## Finding the pressure that gives Fe2NiRu (P4/mmm) a chosen Fermi velocity

Target: a Fermi velocity of 2.26 ×10⁵ m/s for Fe2NiRu (P4/mmm), within 0.03 ×10⁵ m/s. The setting to vary is the pressure. All runs use PBE in GPAW. The search is limited to 0, 5, 10, 15 and 20 GPa. Runs cannot be made at any other setting.

A first calculation at 0 GPa gives 1.86 ×10⁵ m/s.

No setting lies past the one used first. That first value was too low. The search can therefore move in one direction only. It moves to 10 GPa, which gives 2.26 ×10⁵ m/s.

That is close enough to 2.26 ×10⁵ m/s. No further runs are needed.